# SrAg4PbO4 (C2): locating a target density as a function of biaxial strain in the (010) plane

For SrAg4PbO4 (C2), the biaxial strain in the (010) plane yielding a density of 6.905 g/cm³ to within 0.008 g/cm³ is sought. PBE calculations with the unnamed plane-wave code are used for this purpose. Runs could be performed at -3, -1.5, 0, +1.5 and +3 % only.

At 0 %, a value of 6.870 g/cm³ is obtained. The current value was too low. Given that stretching a crystal usually lowers its density, a run at -3 % was carried out, and 6.950 g/cm³ was found.

From a straight line through the two most recent results, the target is expected at about -1.3 %. At -1.5 %, the nearest available setting, 6.910 g/cm³ is obtained. With this value, the target of 6.905 g/cm³ is reached within the tolerance after three runs, and the search was stopped.